Calculations with PBEsol in VASP 6.6.1 are used to determine the pressure at which the elastic constant C11 of RuSe2 (Pa-3) equals 375.0 GPa, within 2.0 GPa. Calculations can be carried out at the following settings only: 0, 1.5, 3, 4.5 and 6 GPa.

First, the calculation is carried out at 0 GPa. The result is 347.1 GPa.

The first run is made at an extreme setting and yields a value that is too low. The remaining settings all lie on one side of it, so 1.5 GPa is chosen next. The result is 358.2 GPa.

As the previous step was correct in direction but short of the target, the next run is made at 3 GPa, giving 369.4 GPa.

Since the last step did not go far enough, 6 GPa is tried next, in the same direction. The result is 390.4 GPa.

The linear estimate from the last two runs is about 3.8 GPa. Since 4.5 GPa is the nearest available setting, it is chosen, and it gives 379.9 GPa.

No setting meets the tolerance. The neighbouring settings 3 GPa and 4.5 GPa give results on either side of 375.0 GPa, and the nearer of them, from 4.5 GPa, is 379.9 GPa. Linear interpolation between the two places the target at about 3.8 GPa.

The table below lists the runs described above, in the order in which they were performed.

```
pressure (GPa)	C11 (GPa)
0	347.1
1.5	358.2
3	369.4
6	390.4
4.5	379.9
```